**Selecting one of the crystals of space group Fm-3m that contain fluorine by its shear modulus**

We looked for a crystal with a shear modulus of 16.6 GPa, within 0.9 GPa, among 9 crystals of space group Fm-3m that contain fluorine. Each candidate was calculated in turn with PBE in VASP 6.6.1.

The table below lists the volume per atom of the candidates, taken from earlier calculations.

| candidate | volume per atom (Å³) |
|---|---|
| K2NaCrF6 | 14.83 |
| Cs2NaCrF6 | 17.22 |
| Cs2GeF6 | 21.48 |
| Cs2GaAgF6 | 18.05 |
| ZrVF6 | 17.18 |
| KNaZn2F6 | 13.75 |
| K2NaYF6 | 17.53 |
| Rb2NaCrF6 | 15.69 |
| K2MgZnF6 | 13.67 |

Earlier results for crystals of space group Fm-3m that contain fluorine had shown that those with a larger volume per atom mostly had a lower shear modulus, and this guided the choice.

The first crystal calculated was Rb2NaCrF6. Its shear modulus came out at 23.1 GPa.

Too high a value led to Cs2NaCrF6, whose volume per atom of 17.22 Å³ was larger. The calculation gave 17.2 GPa.

This crystal was therefore the one sought, and the search ended after two runs.